### Picking a crystal from the bismuth-doped crystals by its change in volume per atom

Target: a change in volume per atom of 2.16 %, within 0.10 %, among 12 bismuth-doped crystals. Calculations are SevenNet-l3i5 in SevenNet, one candidate per run.

From earlier calculations I already have the distance to the site's neighbours of each candidate:

\begin{tabular}{lrrr}
\hline
candidate & crystal structure & defect & mean distance to neighbours (Å) \\
\hline
HfNbCN & R3m & Bi-doped, cell of 28 atoms & 2.466 \\
Si4GeSn3 & Cm & Bi-doped, cell of 32 atoms & 2.773 \\
Al2NiO4 & spinel & Bi-doped, cell of 28 atoms & 2.181 \\
MnPbO4 & Cmmm & Bi-doped, −1.2\% biaxial strain in the (001) plane, cell of 24 atoms & 2.145 \\
TiSn3SeS7 & Cm & Bi-doped, cell of 24 atoms & 2.755 \\
ZnCd2HgTe4 & P3m1 & Bi-doped, cell of 32 atoms & 2.842 \\
MgZnSn2O6 & R3 & Bi-doped, cell of 40 atoms & 2.302 \\
CaSe & rock salt & Bi-doped, cell of 32 atoms & 2.999 \\
Si4SnC5 & P3m1 & Bi-doped, cell of 40 atoms & 2.269 \\
CdSnO3 & Pnma & Bi-doped, cell of 40 atoms & 2.226 \\
Si3Ge3SnC & Cm & Bi-doped, cell of 32 atoms & 2.597 \\
CdZnS2 & P3m1 & Bi-doped, cell of 36 atoms & 2.785 \\
\hline
\end{tabular}

Previous results for bismuth-doped crystals link a larger distance to the site's neighbours with a smaller change in volume per atom in most cases, and I choose the next candidate with that in mind. I started with Bi-doped HfNbCN and got 3.64 %. Too high. I moved to Bi-doped TiSn3SeS7, whose distance to the site's neighbours is larger (2.755 Å), and got 2.10 %. Close enough to 2.16 %. This is the one.